Biaxial strain in the (111) plane required for a target in-plane stress in Cd4Te3Se (P-43m)

Task: find the biaxial strain in the (111) plane at which the in-plane stress of Cd4Te3Se (P-43m) reaches −0.35 GPa, within 0.06 GPa. Calculations with SevenNet-l3i5 in SevenNet answer this. Permitted settings for the runs are -1, -0.5, +0.5 and +1 %. Intermediate values are not available.

The search begins at −1 %, with a result of −0.65 GPa.

The current value is too low, and more stretching needs more tensile stress. The search therefore moves to −0.5 %. The result there is −0.32 GPa.

This is close enough to −0.35 GPa. The search is complete.

Exactly −0.35 GPa corresponds to roughly −0.545 %, by interpolation between the runs.